For InSb (zinc blende), the pressure is changed until the shortest interatomic distance is 2.61 Å, within 0.02 Å. All runs are done with PBE in the unnamed plane-wave code. Only the values -2, -1, 0, 0.9, 2.1, 4.5, 9, 15, 22.5 and 30 GPa can be sampled in the calculations.

The first run, at −2 GPa, gives 2.94 Å. The last value was too high. It is known that pressure usually brings the atoms closer together. This points to −1 GPa as the next setting. The run gave 2.90 Å. The last two runs, joined by a straight line, point to about 6.25 GPa. At 4.5 GPa, the nearest available setting, the result is 2.78 Å. From a straight line through the last two points, the target lies at about 12.29 GPa. The run at 15 GPa gives 2.66 Å. A linear estimate from the last two runs puts the target near 19.38 GPa. The closest setting is 22.5 GPa. It gives 2.60 Å. This meets the target of 2.61 Å within the tolerance. The search ends.

The table below lists all runs in the order in which they were made.

```
pressure (GPa)  shortest distance (Å)
−2                               2.94
−1                               2.90
4.5                              2.78
15                               2.66
22.5                             2.60
```